## Crystals that contain tantalum screened for a target density

The question addressed here is which of 12 crystals that contain tantalum reaches a density of 9.98 g/cm³, with a tolerance of 0.40 g/cm³. It is answered by calculating the density with PBEsol in VASP, candidate by candidate. Each candidate is listed below with its previously known mean atomic mass.

```
candidate	mean atomic mass (u)
Ta2Al12WMo (Pmmm)	60.3
TaWMo (I4mm)	153.6
SrTaNO2 (Ama2)	62.9
Zr2TaNbC2N2 (Pm)	63.5
TiTa3 (Cmmm)	147.7
Ti4Ta4CN7 (Amm2)	64.1
TaSbS5 (I4mm)	66.1
TaGaO4 (C2/m)	52.4
TaNbRu2 (P4/mmm)	119.0
TaPt3 (Pmmn)	191.5
TiTaC (Imma)	80.3
TaMo3CN3 (P3m1)	65.4
```

Among crystals that contain tantalum, earlier results indicate that a higher mean atomic mass mostly goes with a higher density. The choice of candidates follows this trend. The search begins with SrTaNO2, for which the calculated density is 8.06 g/cm³. With the value too low, TiTaC is chosen next for its higher mean atomic mass of 80.3 u. The calculation returns 10.10 g/cm³. The deviation from the target is within the tolerance, which identifies this crystal as the one sought.